Crystals that contain yttrium: selection by formation energy

The question addressed was which of 13 crystals that contain yttrium would have a formation energy of -2.3828 eV/atom with a tolerance of 0.1000 eV/atom. Calculations with LDA in SIESTA were performed on one candidate at a time. The following table records the mean nearest-neighbour distance of the candidates, taken from calculations made earlier.

| candidate | mean nearest-neighbour distance (Å) |
|---|---|
| YRh5 (P6/mmm) | 2.63 |
| YNbO4 (Cmmm) | 2.01 |
| Y3AgIr2 (P-3m1) | 2.92 |
| Y3Al2InN6 (P3m1) | 2.06 |
| YScN2 (C2) | 2.26 |
| YCu5 (P6/mmm) | 2.50 |
| Ba3Y2O5F2 (I4/mmm) | 2.35 |
| YScIn2N4 (Pmm2) | 2.28 |
| YScIn2N4 (R3m) | 2.30 |
| YAlNi (P-62m) | 2.63 |
| YGa2InO6 (R3) | 1.98 |
| YSc2InN4 (P2/m) | 2.26 |
| YAl5N6 (P3m1) | 1.91 |

Earlier results for crystals that contain yttrium showed that those with a larger mean nearest-neighbour distance mostly had a higher formation energy, and this guided the choice of candidates.

1. The first calculation, for YAlNi, yielded -0.6327 eV/atom.
2. To lower the result, a candidate with a smaller mean nearest-neighbour distance was selected, namely YScN2 (2.26 Å). It gave -2.3969 eV/atom.

This result identified the crystal that had been sought, after two runs.